### Picking one of the crystals of space group I4mm by its maximum zone-centre phonon frequency without LO shift

Question: which of these 11 crystals of space group I4mm reaches a maximum zone-centre phonon frequency without LO shift of 626.35 cm⁻¹, within 20.00 cm⁻¹? We answer it with PBEsol in the unnamed plane-wave code, one candidate per run. We already know the bulk modulus of every candidate from earlier calculations:

| candidate | bulk modulus (GPa) |
|---|---|
| HfTiNbN3 | 285.86 |
| SrCuGe3 | 72.68 |
| Ti2VCN2 | 300.43 |
| TiAlCu | 133.56 |
| TaNbMoC3 | 336.74 |
| SrAuGe3 | 75.06 |
| BaPdSiGe2 | 84.36 |
| TiAlIr | 176.97 |
| CaZn3Ga | 64.71 |
| BaAl3Cu | 62.08 |
| SrAgGe3 | 66.64 |

We use a trend from earlier results. In crystals of space group I4mm, a higher bulk modulus usually comes with a higher maximum zone-centre phonon frequency without LO shift.

We start with SrAgGe3. Its maximum zone-centre phonon frequency without LO shift comes out as 209.31 cm⁻¹. This falls short. We try Ti2VCN2, with a higher bulk modulus of 300.43 GPa. It gives 667.53 cm⁻¹. A straight line through the last two results puts the target at a bulk modulus of about 279.42 GPa. Of the crystals left, HfTiNbN3 comes nearest, with 285.86 GPa. It gives 636.76 cm⁻¹. This matches the target of 626.35 cm⁻¹. The search ends here.